### Adjustment of biaxial strain in the (100) plane toward a set band gap for Li2TaNbO6 (Amm2)

At which biaxial strain in the (100) plane does the band gap of Li2TaNbO6 (Amm2) come to 3.412 eV, within 0.006 eV? This was answered with PBE calculations in Quantum ESPRESSO 7.5. Runs were possible only at 0, +1.5, +3 and +4.5 %.

Run 1 was made at +4.5 % and gave 3.527 eV. Since the opening run sat at the edge of the available settings and came out too high, only one direction was left to search. +1.5 % followed and returned 3.452 eV.

A linear estimate from the last two runs put the target near -0.1 %. The run at 0 %, the closest setting available, gave 3.414 eV. This was close enough to 3.412 eV to end the search. In total it took three runs.

For reference, each run is listed below in order of execution.

| strain (%) | band gap (eV) |
|---|---|
| 4.5 | 3.527 |
| 1.5 | 3.452 |
| 0 | 3.414 |